### Finding the biaxial strain in the (001) plane that gives Hf2Au (I4/mmm) the wanted Fermi velocity

We looked for the biaxial strain in the (001) plane at which the Fermi velocity of Hf2Au (I4/mmm) comes to 4.1 ×10⁵ m/s, give or take 0.1 ×10⁵ m/s. All runs were done with PBE+rVV10L in VASP. We only have calculations at 0, +0.8, +1.6 and +2.4 %, so those are the settings to choose from.

At 0 %, the first result is 4.9 ×10⁵ m/s. An extreme setting was tried first. The value there is too high. Only one direction is left open. Setting +1.6 % is run next. It yields 4.4 ×10⁵ m/s. A linear estimate from the last two runs points to about +2.56 %. We use +2.4 %, the closest setting available, and get 4.1 ×10⁵ m/s. This is close enough to the target of 4.1 ×10⁵ m/s, and the search ends after three runs.

To keep track, the runs above are listed again in the table, in the same order in which they were made.

```
strain (%)	mean Fermi velocity (×10⁵ m/s)
0	4.9
1.6	4.4
2.4	4.1
```